The task is to find, among 13 crystals that contain selenium, one whose band gap is 2.41 eV, within 0.09 eV. I calculate candidates one by one with B1WC in VASP 6.6.1. I relaxed the crystal structures beforehand with r2SCAN, a different method from the one behind these values.

I start from the known mean atomic mass of the candidates, listed here.

| candidate | mean atomic mass (u) |
|---|---|
| Zn4SeS3 (P-43m) | 54.6 |
| Hf3TiSe8 (P1) | 101.3 |
| InCuSeS (Pm) | 72.3 |
| HfSe2 (P2_1/c) | 112.1 |
| TiSe2 (P2_1/c) | 68.6 |
| GaCuSiSe4 (Aem2) | 68.2 |
| Pb5SeS4 (C2/m) | 124.3 |
| Sn6Te5Se (C2/m) | 119.1 |
| In2AgBiSe2 (I-4m2) | 117.4 |
| Zn4Se3S (P-43m) | 66.3 |
| Mg2ZnCdSe4 (P3m1) | 67.8 |
| Cu2Ag4AsPSe8 (C2) | 81.0 |
| GaCuSiSe4 (I-4) | 68.2 |

I let earlier results for crystals that contain selenium guide the choice. In those, the band gap is mostly smaller where the mean atomic mass is higher.

I start with Pb5SeS4, which gives 0.92 eV.

Since the result lies below the target, I pick Cu2Ag4AsPSe8, whose mean atomic mass is lower at 81.0 u. It gives 0.75 eV.

Cu2Ag4AsPSe8 breaks the rule of thumb and lands further from the target. The mean atomic mass is only part of it. Since the result lies below the target, I pick Zn4SeS3, whose mean atomic mass is lower at 54.6 u. It gives 2.85 eV.

A linear estimate places the target at a mean atomic mass near 60.1 u. Among the remaining crystals, Zn4Se3S with 66.3 u is closest. It gives 2.41 eV.

This lies within the tolerance, so the search ends with this crystal after four runs.